## Which biaxial strain in the (110) plane gives ScZr2C3 (I4/mmm) the wanted density?

The aim is a density of 5.534 g/cm³ for ScZr2C3 (I4/mmm), within 0.030 g/cm³, by changing the biaxial strain in the (110) plane. Each setting was calculated with LDA, using VASP 6.6.1. One thing to be aware of is that the setting cannot be varied freely. Runs are possible at 0, +1.5, +3 and +4.5 % and at no other values.

A first run at 0 % gives 5.878 g/cm³.
The current result is too high, and stretching a crystal usually lowers its density. Putting those two together, the next setting to try was +1.5 %. It gave 5.744 g/cm³.
From the last two runs, a linear estimate gives about +3.9 %. Taking the nearest available setting, +4.5 %, the result is 5.487 g/cm³.
Now the target is caught between +1.5 % and +4.5 %, so +3 % comes next. It gives 5.614 g/cm³.
The search ends without a match. The target of 5.534 g/cm³ falls between the results for the neighbouring settings +3 % and +4.5 %, and both miss it by more than the tolerance. +4.5 % comes closest, with 5.487 g/cm³. Interpolating linearly, the target would be reached at roughly +3.9 %.